Worked exercise: screening crystals of space group R-3 for a given formation energy

The target was a formation energy of -2.3639 eV/atom, with a tolerance of 0.0800 eV/atom, and the candidates were 9 crystals of space group R-3. Each run used PBE in VASP 6.6.1 and covered a single candidate.

We already had the mean atomic mass for all candidates, as shown in the table.

| candidate | mean atomic mass (u) |
|---|---|
| Ba2ZnB6O12 | 28.4 |
| CaLa2TiO6 | 46.2 |
| Ba2TaSbS6 | 77.0 |
| La2CoNiS6 | 58.8 |
| TmNi6Te6Se2 | 96.3 |
| Ti3Ni4 | 54.1 |
| TaSn2BiO6 | 72.3 |
| HfMoH2O6 | 37.2 |
| Li3FeF6 | 19.1 |

Earlier data on crystals of space group R-3 showed a higher mean atomic mass mostly paired with a higher formation energy. The next candidate was chosen with this in mind.

1. The first candidate was La2CoNiS6, whose formation energy came out as -1.1400 eV/atom.
2. Since the last result was too high, a candidate with a lower mean atomic mass was taken. For Ba2ZnB6O12 (28.4 u), -2.5135 eV/atom was obtained.
3. A straight line through the last two results put the target at a mean atomic mass of about 31.7 u. Of the remaining candidates, HfMoH2O6 came nearest, at 37.2 u, and gave -1.8245 eV/atom.

After three runs, the search was stopped. The results gathered and the guiding rule placed the mean atomic mass of the wanted crystal between 28.4 u and 37.2 u, but no remaining candidate had a value there. Of the crystals computed, Ba2ZnB6O12 came closest, with -2.5135 eV/atom.